**Screening sheets that contain selenium for a target interlayer binding energy**

Question: which of 11 sheets that contain selenium has an interlayer binding energy of 0.2021 J/m², within 0.0200 J/m²? The interlayer binding energy is calculated for one candidate at a time with PBE+D3(BJ) in GPAW.

Known values of the layer spacing, from earlier calculations, are as follows.

| candidate | form | layer spacing (Å) |
|---|---|---|
| NbSe2 | turned 180°, Se over a hollow | 6.129 |
| ZrTeSe | parallel, Te over a hollow | 6.582 |
| Sb2TeSe2 | turned 180°, Se over Sb | 9.734 |
| TiTeSe | parallel, Se over Ti | 6.495 |
| SnSeS | turned 180°, S over Se | 6.767 |
| NbTeSe | parallel, Se over a hollow | 6.510 |
| In2TeSe | parallel, Se over a hollow | 8.518 |
| Ga2TeSe | parallel, Se over Te | 8.836 |
| GaSe | turned 180°, Se over a hollow | 7.924 |
| PtSeS | turned 180°, S over Pt | 5.194 |
| VTeSe | parallel, Se over Te | 6.997 |

For sheets that contain selenium, earlier results link a larger layer spacing to a lower interlayer binding energy in most cases. The choice of candidates follows that trend.

1. A first calculation for TiTeSe returns 0.4789 J/m².
2. That is too high, so a crystal with a larger layer spacing is next: Ga2TeSe, with a layer spacing of 8.836 Å. It gives 0.1916 J/m².

This is the crystal the search was looking for, so it ends here.